At what strain along [001] under uniaxial stress does the density of WO3 (Pbcn) come to 7.066 g/cm³, within 0.006 g/cm³? This is answered by calculations with r2SCAN, carried out in the unnamed code. The data set contains runs for 0, +1.2, +2.4 and +3.6 %, and for no other settings.

The first setting tried is +3.6 %, and the result is 7.036 g/cm³.

The value so far is too low. Since stretching a crystal usually lowers its density, the next run uses +1.2 %, which gives 7.130 g/cm³.

The last two runs define a straight line that meets the target at about +2.8 %. The nearest setting available is +2.4 %, where the calculation gives 7.064 g/cm³.

The result is within the tolerance, so the search stops here.